Searching crystals that contain zinc for a chosen bulk modulus

Here the goal is a bulk modulus of 131 GPa, to within 5 GPa, and the candidates are 12 crystals that contain zinc. Using PET-OMAD-S in UPET, we calculate them one at a time. The mean nearest-neighbour distance of every candidate is known from previous calculations. Here they are:

| candidate | structure | mean nearest-neighbour distance (Å) |
|---|---|---|
| Mg3ZnO4 | P4/mmm | 2.1044 |
| Zn2Hg2TeS3 | P3m1 | 2.4355 |
| ZnBe2Cd3Se5S | P3m1 | 2.3873 |
| ZnNi | P4/mmm | 2.4855 |
| ZnIn2SnN4 | Pm | 2.0699 |
| MgZn2Si3N6 | P31m | 1.7819 |
| Zn2Cd3HgSe6 | Cm | 2.5231 |
| ZnTe | zinc blende | 2.6301 |
| Zn4Te3O | P-43m | 2.2705 |
| ZnSnSb2 | I-42d | 2.6722 |
| ZnCd3Hg2Se5S | P3m1 | 2.5738 |
| ZnAlRe2Mo2 | Cm | 2.6240 |

The choice is guided by a pattern seen earlier in crystals that contain zinc. Those whose mean nearest-neighbour distance is larger mostly have a lower bulk modulus. The search begins with ZnBe2Cd3Se5S, giving 60 GPa. The result is below the target, so we turn to a crystal with a smaller mean nearest-neighbour distance, namely ZnIn2SnN4 (2.0699 Å), which gives 133 GPa. This is the crystal we were looking for.